For WSnTe3Se (P3m1), the pressure is adjusted until the density comes to 8.281 g/cm³, within 0.020 g/cm³. The density is calculated with LDA in SIESTA. Runs are available only at 0, 1, 2 and 3 GPa.

Starting at 0 GPa, the calculation gives 8.104 g/cm³. The last result was too low. The next setting was chosen on the side indicated by a known effect. That effect is that pressure raises the density. With 1 GPa, the value is 8.291 g/cm³. This is within the tolerance of the target, so the search stops. An exact value of 8.281 g/cm³ would lie at about 0.95 GPa, by interpolation between the runs.